I looked for the strain along [100] under uniaxial stress that brings the mean nearest-neighbour distance of ZrTiSi2 (Pmc2_1) to 2.556 Å, within 0.001 Å, using CHGNet 0.3.0 in the chgnet package and trying one setting after another. Bear in mind that the calculations can be set up at -2, -1, 0, +1 and +2 % and at no other settings.

I started at -1 % and got 2.540 Å.

The value so far was too low, and since stretching a crystal usually moves its atoms apart, the next setting had to lie on the side that corrects this. I chose 0 %, which gave 2.544 Å.

A straight line through the last two runs reaches the target at about +3.0 %, and the nearest setting available is +2 %, which gave 2.556 Å.

Since this lies within the tolerance, the search was complete after three runs.